The volume per atom of HgSe (P3_221) as a function of biaxial strain in the (11-20) plane: locating a target value

At what biaxial strain in the (11-20) plane does the volume per atom of HgSe (P3_221) reach 28.561 Å³, to within 0.080 Å³? We answer this with rVV10 calculations in the unnamed code. Since calculations could be done at -1.5, 0, +1.5 and +3 % only, the question must be answered among these values.

The search opens with a run at 0 %, which gives 27.557 Å³. The value so far is too low. Since stretching a crystal usually gives it more volume, the next setting to try is +3 %, which gives 28.614 Å³. This is within the tolerance, so the search ends here. If we interpolate between the runs, we find that precisely 28.561 Å³ corresponds to about +2.85 %.